We search among 12 crystals of space group P2_1/c for one with a band gap of 5.84 eV. A difference of 0.20 eV is allowed. Each candidate is calculated in turn with mTASK in VASP. The structures used here come from an earlier relaxation with HSE06+D3. Each candidate's mean atomic mass is known in advance. It is listed below.

```
candidate  mean atomic mass (u)
SiTe2                      94.4
TeH4CN2                    21.5
P2Se3                      59.8
H4CSN2                      9.5
MgH6C2                      6.0
H4SeCN2                    15.4
H4CN2O                      7.5
ZnH6C2                     10.6
H3C4S3N                    14.7
P2S3                       31.6
HgH6C2                     25.6
H2C4SN                     12.0
```

Among crystals of space group P2_1/c, a higher mean atomic mass mostly goes with a smaller band gap. Earlier results show this. It guides our choice. Our first choice is TeH4CN2. The calculated band gap is 4.70 eV. The value is below the target. Next comes H4CN2O, whose mean atomic mass is lower at 7.5 u. The result is 8.33 eV. Linear estimate puts the mean atomic mass at about 17.1 u, so H4SeCN2 (15.4 u) is next. It gives 5.71 eV. The result is close enough to 5.84 eV, and the search stops here.